### Solution: a crystal among crystals of space group I4mm with a set density of states near the Fermi level

Which of 16 crystals of space group I4mm has a density of states near the Fermi level of 0.470 states/eV per atom, within 0.030 states/eV per atom? The density of states near the Fermi level is calculated with WC in GPAW, one candidate at a time. The crystal structures were relaxed beforehand with PBEsol.

The following table gives the known mean atomic mass for each candidate.

\begin{tabular}{lr}
\hline
candidate & mean atomic mass (u) \\
\hline
Al4CoNiIr2 & 76 \\
AlCuRu & 64 \\
Al4CoNiRh2 & 54 \\
MoSiGe & 66 \\
KLaIrO4 & 62 \\
Al4CoNiAg2 & 55 \\
MoSiC & 45 \\
CoNiRu & 73 \\
ZrHfCu & 111 \\
TaNbSe5 & 96 \\
ZrHfCrN3 & 61 \\
CuAgRu & 91 \\
Al4CoNiPt2 & 77 \\
LaAl3Cu & 57 \\
ZrTaCu & 112 \\
BaCu2AsP & 74 \\
\hline
\end{tabular}

Earlier results for crystals of space group I4mm show that those with a higher mean atomic mass mostly have a higher density of states near the Fermi level. This guides the choice. For the first candidate, CuAgRu, the calculation gives 0.936 states/eV per atom. Too high. A lower mean atomic mass should help, so the next candidate is AlCuRu, with a mean atomic mass of 64 u. It gives 0.976 states/eV per atom. With AlCuRu, the value moved away from the target instead of towards it. This shows that the mean atomic mass does not settle the matter alone, and the search continues. Since the value is too high, we choose MoSiC, whose mean atomic mass is lower, at 45 u. Its result is 0.412 states/eV per atom. A straight line through the last two results puts the target at a mean atomic mass of about 47 u. Among the remaining candidates, Al4CoNiRh2 comes nearest, with 54 u, and gives 0.444 states/eV per atom. Since this result lies within the tolerance, this crystal is the one sought.